Which strain along [110] under uniaxial stress puts the mean nearest-neighbour distance of LiPb (CsCl type) at 3.0488 Å, within 0.0030 Å? Calculations with PET-MAD-S 1.6 in UPET settle it. Runs are only available at -3.6, -2.4, -1.2 and 0 %.

Starting at 0 %: 3.0700 Å.

Stretching a crystal usually moves its atoms apart. With the current value too high, that points to -2.4 %, and the run there gives 3.0339 Å.

The last two runs, joined by a straight line, put the target near -1.4 %. The closest available, -1.2 %, gives 3.0509 Å.

That is close enough, so the search stops after three runs.